### A screen of crystals of space group P-6m2 for a chosen effective electron mass

The task is to find, among 15 crystals of space group P-6m2, a crystal whose effective electron mass is 0.63 mₑ, within 0.03 mₑ. Each candidate is calculated in turn with r2SCAN+D3(BJ) as implemented in GPAW.

Values of the band gap are already available for all candidates from earlier calculations and are summarized in the following table.

| candidate | band gap (eV) |
|---|---|
| Al4PN3 | 1.61 |
| BaCaO2 | 3.02 |
| SrCaO2 | 3.62 |
| GeSiC2 | 1.79 |
| GaTlS2 | 0.74 |
| GaS | 1.93 |
| AlInTe2 | 1.01 |
| GaSe | 1.45 |
| AlSe | 1.55 |
| InTe | 0.77 |
| CaPbO2 | 1.78 |
| WMoSe4 | 1.00 |
| AlB3N4 | 2.95 |
| In4Se3S | 0.94 |
| InSe | 0.82 |

The choice of the next candidate follows a tendency seen in earlier results for crystals of space group P-6m2, where a larger band gap mostly goes with a larger effective electron mass. A first calculation for WMoSe4 yields 0.55 mₑ. This is too low, so a crystal with a larger band gap comes next: GaSe, whose band gap is 1.45 eV. It gives 0.14 mₑ. The calculation for GaSe does not follow the rule of thumb, since the result moves away from the target. Other factors besides the band gap matter, so we continue. Since the result is too low, the next candidate should have a larger band gap. We choose BaCaO2, with 3.02 eV, and obtain 0.63 mₑ. The search thus ends with this crystal, which meets the target within the tolerance.